Here the question is which of 9 crystals of space group F-43m gives a band gap of 2.915 eV. A deviation of 0.100 eV is allowed. The band gap is calculated candidate by candidate, using LAK in VASP 6.6.1. A separate method was used for the structures. They were relaxed with PBEsol first. The table below shows the known mean atomic mass of each candidate.

```
candidate   mean atomic mass (u)
SrZrHfPbO6                    66
TiNbCo4                       63
SrHfTiSnO6                    53
SrHfTiPbO6                    62
CoCuAgSn                      87
NiAg2Sn                       98
ZnGa4CdO8                     42
BaNaCeAsO6                    47
HfCo4Mo                       85
```

Earlier results for crystals of space group F-43m show a trend. Those with a higher mean atomic mass mostly have a smaller band gap. This guides the choice.

The first calculation is for BaNaCeAsO6. It gives a band gap of 2.111 eV.

Too low. The next candidate needs a lower mean atomic mass. That is ZnGa4CdO8, at 42 u. Its result is 2.900 eV.

This is the crystal we were looking for.